In this protocol the biaxial strain in the (0001) plane is varied until the volume per atom of Li2Fe3TeO8 (P6_3mc), calculated with MACE-MPA-0 in MACE 0.3.16, matches 11.430 Å³ within 0.020 Å³. Only the settings 0, +0.75, +1.5 and +2.25 % are admissible in the runs, which means that the search proceeds over these values alone.

The search opens with a run at +0.75 %, which gives 11.319 Å³.

As the current result is too low and stretching a crystal usually gives it more volume, the search continues on the side this indicates, with +1.5 %. That run gives 11.424 Å³. The result therefore agrees with the target of 11.430 Å³ within the tolerance, and no further runs are needed.